For Ti4CrN5 (R-3m), the pressure is sought that gives a lattice parameter a of 2.9970 Å, with a tolerance of 0.0020 Å. All runs use PBE in VASP. No setting other than 0, 3, 6 and 12 GPa can be used in the runs.

At 0 GPa the first result is 3.0033 Å. At this stage the result is too high, and pressure usually shortens the lattice parameters. Setting 3 GPa is therefore run next. It gives 2.9932 Å. No setting meets the tolerance. The target of 2.9970 Å lies between the results for the neighbouring settings 0 GPa and 3 GPa, but neither result is close enough. The nearer is 3 GPa, with 2.9932 Å. A straight line between the two results reaches the target at about 1.9 GPa.